**Picking out one of the films with (010) faces by its maximum atomic spin moment**

The goal is a maximum atomic spin moment of 2.0 μB, with a tolerance of 0.1 μB, among 11 films with (010) faces. We work through them one by one with r2SCAN calculations in the unnamed plane-wave code. One thing to keep in mind: the structures were relaxed beforehand with a different method, PBEsol.

Earlier calculations give us the density of states near the Fermi level for each candidate. They are collected here:

| candidate | crystal structure | film | DOS within 0.2 eV of the Fermi level (states/eV per atom) |
|---|---|---|---|
| Fe3Co2Ni5B10(010) | – | 7 Å, Co at the surface | 0.44 |
| Y2Mn2AlSb(010) | Amm2 | 7.9 Å | 0.67 |
| Sr3Fe2O5(010) | Immm | 7.6 Å | 0.21 |
| Fe2Ni(010) | Immm | 8.4 Å | 0.76 |
| FeCoNi(010) | Imm2 | 8.8 Å | 0.90 |
| Ti2Ru2SO7(010) | – | 13 Å, S at the surface | 0.52 |
| FeNiB(010) | Ima2 | 7.5 Å | 0.49 |
| Ti3CrCN3(010) | Cm | 7.5 Å | 0.37 |
| FeNi3B4(010) | Amm2 | 5.7 Å | 0.41 |
| Fe5CoNi2(010) | Cmm2 | 9.6 Å | 0.70 |
| TiVO4(010) | Pc | 13.7 Å | 0.16 |

For films with (010) faces, the density of states near the Fermi level and the maximum atomic spin moment have mostly risen together in earlier results: a higher density of states near the Fermi level, a larger maximum atomic spin moment. That tells us where to look next. Let's begin with FeCoNi(010). Its maximum atomic spin moment is 3.1 μB. Too high. We go to a lower density of states near the Fermi level and take Fe5CoNi2(010), whose density of states near the Fermi level is 0.70 states/eV per atom. That gives 3.2 μB. Against what the rule of thumb suggests, Fe5CoNi2(010) takes us further from the target, which shows the density of states near the Fermi level isn't the whole story. Since that's too high, we look for a lower density of states near the Fermi level. For FeNi3B4(010) the density of states near the Fermi level is 0.41 states/eV per atom, and the result is 2.0 μB. That is within the tolerance, so this crystal is the one we were looking for, found after three runs.